We want to find the biaxial strain in its plane at which NbSe2 (single layer) has a film height of 3.33 Å, allowing a tolerance of 0.01 Å. The calculations use PBE in CP2K. The calculations are restricted to the following settings: -2.4, -1.2, 0, +1.2 and +2.4 %.

At 0 %, the starting point, the result is 3.36 Å. The first value is too high. A run at +1.2 % is needed to establish the direction, and it gives 3.33 Å. The result is close enough to the target of 3.33 Å, and the search stops after two runs.